Strain along [001] under uniaxial stress as a means of adjusting the density of FeNi (C2/m)

Calculations with PET-OMat-S in UPET 0.3.1 were used to find the strain along [001] under uniaxial stress at which FeNi (C2/m) has a density of 8.501 g/cm³, within 0.005 g/cm³. Only the settings -1.6, -0.8, 0, +0.8 and +1.6 % can be computed.

The starting point was 0 %, which gave 8.451 g/cm³. So far the result is too low. It is known that stretching a crystal usually lowers its density. The search therefore moves to -1.6 %. There the value is 8.503 g/cm³. This lies within the tolerance of the target value. No further runs are needed.